Target: a band gap of 0.29 eV ± 0.03 eV, sought among 9 crystals that contain arsenic. Each candidate is a separate PBEsol calculation in GPAW 26.7.0. Before these calculations, all geometries had been optimised using LDA. The mean atomic mass of each candidate is already known and is listed below.

```
candidate,structure,mean atomic mass (u)
Ga3InAs4,P-4m2,77.96
AlIn2As2P,Cm,72.91
NiAs2,C2/c,69.51
AlGaIn4As6,P3m1,83.79
RbGaCuAs2,P-4m2,73.72
GaAlAs2,P3m1,61.64
Hg2AsI,R3m,150.75
In2AsP,P-4m2,83.88
Hg2AsCl,R3m,127.89
```

Among crystals that contain arsenic, a higher mean atomic mass has mostly gone with a smaller band gap in earlier results. The search used this as a guide. A first calculation for GaAlAs2 returns 0.89 eV. As the result exceeds the target, the next candidate has a higher mean atomic mass. Hg2AsCl (127.89 u) yields 0.00 eV. Too low. Moving to a lower mean atomic mass, the search takes In2AsP, at 83.88 u, which returns 0.22 eV. Draw a straight line through the last two results. It reaches the target near a mean atomic mass of 69.88 u. The closest remaining candidate is NiAs2 (69.51 u), and it gives 0.28 eV. The result lies within the tolerance, which makes this the crystal being looked for.